Target: a density of 7.111 g/cm³, within 0.200 g/cm³, among 11 crystals that contain tin. Method: SevenNet-l3i5 in SevenNet 0.13.0, one candidate per run.

The table gives the known mean atomic mass of all candidates.

\begin{tabular}{lr}
\hline
candidate & mean atomic mass (u) \\
\hline
Zr10AlIn6Sn (P-31m) & 97.05 \\
HfSnO4 (C2/m) & 60.20 \\
Sr2SnPbO6 (Fm-3m) & 59.71 \\
NiCu2SnS4 (I-4) & 54.09 \\
MgZn2CdSn2O8 (C2/m) & 45.21 \\
Sr2CaSn3O9 (P4/mmm) & 47.70 \\
CoSn (R-3m) & 88.82 \\
Mg2GeSnO6 (R3) & 33.59 \\
HfSn3O8 (C222) & 55.22 \\
Zr3Hf3AlSn (R-3) & 119.35 \\
Sr6GeSnO2 (Imm2) & 74.91 \\
\hline
\end{tabular}

Among crystals that contain tin, a higher mean atomic mass has mostly gone together with a higher density in earlier results. The search uses this as a guide. Mg2GeSnO6 is calculated first, and its density is 5.196 g/cm³. The result lies below the target, which points to a higher mean atomic mass. The next candidate is HfSnO4, with 60.20 u, and it gives 7.040 g/cm³. The result matches the target of 7.111 g/cm³ within the tolerance, and this crystal is the one sought. The search ends after two runs.